The biaxial strain in the (0001) plane at which the band gap of GeC (wurtzite) reaches 3.01 eV, within 0.02 eV, is sought by calculations with GFN1-xTB in tblite 0.8.0. No settings other than -2.25, -1.5, -0.75 and 0 % were considered in the runs.

A first run at 0 % gives 2.98 eV. The first run was made at the extreme setting and gave a value that is too low, so only settings on one side remain. The next run, at -1.5 %, gives 3.10 eV. The target is enclosed by the runs at -1.5 % and 0 %. The setting -0.75 %, between them, is therefore tried, giving 3.06 eV. Neither -0.75 % nor 0 %, adjacent among the available settings, gives a result within the tolerance, although the target of 3.01 eV lies between them. The closest result, 2.98 eV, is obtained for 0 %. The target would be reached at about -0.28 % on a linear estimate.